Matching a wanted mean nearest-neighbour distance within a set of crystals that contain cadmium

The aim is to find, among 11 crystals that contain cadmium, a crystal whose mean nearest-neighbour distance is 2.0112 Å to within 0.0300 Å. Candidates are calculated one after another using vdW-DF-cx in SIESTA 5.4.2. Known values of mean atomic mass for the candidates are listed in the following table.

```
candidate,structure,mean atomic mass (u)
In2CdSiAs4,I-42m,83.73
Mg2ZnCdO4,P3m1,36.30
Mg4CdHgAs4,Pm,70.99
CdZnS2,P-4m2,60.48
CaCd3F8,Pm-3m,44.11
ZnCdBi4,F222,168.95
Mg3Cd2O5,I4/mmm,37.77
Cd4TeSe3,Cm,101.77
ZnCdAs4,F222,79.58
BeCdSeS,P3m1,58.11
Cd2Pb,antifluorite,144.01
```

Earlier results for crystals that contain cadmium show that those with a higher mean atomic mass mostly also have a larger mean nearest-neighbour distance. This relation guides the choice of the next candidate.

1. For the first candidate, ZnCdAs4, the mean nearest-neighbour distance comes out as 2.5448 Å.
2. Since the value exceeds the target, the next candidate has a lower mean atomic mass. This is Mg3Cd2O5 (37.77 u), which yields 2.1822 Å.
3. The last value being too high, Mg2ZnCdO4 follows, with a lower mean atomic mass of 36.30 u. It returns 2.0149 Å.

With this result inside the tolerance, the crystal is identified and the search stops.